### Finding a target density among crystals that contain gallium

Which of 12 crystals that contain gallium has a density of 5.083 g/cm³, within 0.080 g/cm³? The density is calculated for one candidate at a time with rSCAN in GPAW. For all candidates, the mean atomic mass is known in advance. It is listed here.

| candidate | mean atomic mass (u) |
|---|---|
| GaBSbP (P3m1) | 58.3 |
| GaBi (zinc blende) | 139.4 |
| ZnAlGaSiAs4 (I-4) | 61.2 |
| Al3GaP4 (P-43m) | 34.3 |
| Ga5InAs6 (P3m1) | 76.1 |
| GaIn3SbP3 (Pm) | 78.6 |
| GaP (zinc blende) | 50.3 |
| GaGe (zinc blende) | 71.2 |
| GaAs (zinc blende) | 72.3 |
| GaN (zinc blende) | 41.9 |
| GaSb (zinc blende) | 95.7 |
| Ga4As3P (Amm2) | 66.8 |

For crystals that contain gallium, the mean atomic mass and the density mostly rise together. Earlier results show this. The choice of the next candidate follows it.

1. The search starts with Ga4As3P. The result is 4.978 g/cm³.
2. Too low. GaGe is chosen next for its higher mean atomic mass of 71.2 u. The result is 5.036 g/cm³.

This crystal is the match. The search took two runs.